### Finding the share of Si replaced by Ge that gives Si3N4 (P6_3/m) a target mean nearest-neighbour distance

For Si3N4 (P6_3/m), we search for the share of Si replaced by Ge that gives a mean nearest-neighbour distance of 1.7542 Å within 0.0050 Å, using PET-OMat-S in UPET. Runs exist only at the following settings: 0, 33.3, 50, 83.3 and 100 %.

A first run at 0 % returns 1.7442 Å. The search opens at the extreme setting, and the result falls short of the target. Settings on one side are all that is left, and the next run, at 50 %, yields 1.7715 Å.

A straight line through the two latest runs hits the target at roughly 18 %. At 33.3 %, the nearest available setting, the result is 1.7570 Å. The target, 1.7542 Å, is reached within the tolerance, and the search stops.